## The share of In replaced by Sc that gives NaInS2 (R-3m) a chosen lattice parameter a

The task is to find a share of In replaced by Sc for NaInS2 (R-3m). At that share of In replaced by Sc, the lattice parameter a should be 3.755 Å, within 0.004 Å. Calculations with PET-OMAD-S in UPET answer this. The settings at which a calculation may be performed are restricted to 0, 33.3, 66.7 and 100 %.

At 33.3 %, the first run yields 3.778 Å.

The value is above the target. The direction is not yet known. A second run at 66.7 % gives 3.753 Å.

The value is close enough to the target. No further runs are needed.